The question considered here is which biaxial strain in the (111) plane gives FeSi (P2_13) a density of 6.54 g/cm³, to within 0.01 g/cm³. It is answered with PBEsol calculations carried out in GPAW. The set of settings at which calculations were possible is limited to -1, 0, +1 and +2 %.

The starting point is 0 %, for which the calculation returns 6.44 g/cm³. At this stage the result is too low. It is known that stretching a crystal usually lowers its density, and the search therefore moves to -1 %. This setting gives 6.54 g/cm³. The target is thus reached within the tolerance, and the search ends here.